The question is at which biaxial strain in the (001) plane the mean nearest-neighbour distance of Al2NiRh (P4/mmm) reaches 2.555 Å, within 0.001 Å. I answered it with RPBE calculations in GPAW. For this I'm restricted to runs at -3.6, -2.4, -1.2 and 0 %.

My first run was at 0 %, which gives 2.562 Å. So far the value is too high. We know that stretching a crystal usually moves its atoms apart, so the next setting I tried was -2.4 %. It gave 2.551 Å. Fitting a straight line to the last two points puts the target near -1.5 %, so I ran the closest available setting, -1.2 %, and got 2.555 Å. This is close enough to 2.555 Å, so no further runs were needed.